The goal is an ionisation energy of 4.8 eV, within 0.1 eV. The candidates are 13 films with (100) faces. We compute them one by one using optB88-vdW in CP2K. All structures had already been relaxed with PBEsol. The values here were calculated on those structures. The table below lists the band gap for each candidate. These values come from earlier calculations.

```
candidate	crystal structure	film	band gap (eV)
Sr2ZnAsP(100)	Cmc2_1	8.4 Å	0.5
CsScF4(100)	I-4m2	12.2 Å	5.4
Ga3SbAs2(100)	Imm2	4.1 Å	1.3
In5SbP4(100)	I-4m2	8.5 Å	0.7
HfO2(100)	–	8 Å, O at the surface	4.1
Zn5TeSe2S2(100)	Imm2	4.0 Å	1.8
Hf3S2O4(100)	–	8 Å, S at the surface	1.6
Si2Ge(100)	C2/m	17.5 Å, H-capped	0.9
Al2InP3(100)	I-4m2	7.9 Å	1.4
Hf3Se2O4(100)	–	8 Å, Se at the surface	0.9
ZnCd4Se3S2(100)	Imm2	4.2 Å	2.2
Li2SnO3(100)	Cmc2_1	10.1 Å	2.6
ZrTiO4(100)	Pmn2_1	7.8 Å	3.9
```

Earlier results give us a hint for films with (100) faces. Those with a larger band gap mostly have a higher ionisation energy as well. We let this guide the choice.

We start with Sr2ZnAsP(100). The result is 3.4 eV.

That is too low. So we want a crystal whose band gap is larger. We take ZnCd4Se3S2(100), with a band gap of 2.2 eV. It gives 5.9 eV.

Too high. We move to Si2Ge(100), whose band gap is smaller at 0.9 eV. That gives 4.8 eV.

This is close enough to 4.8 eV. So this crystal is the one we wanted.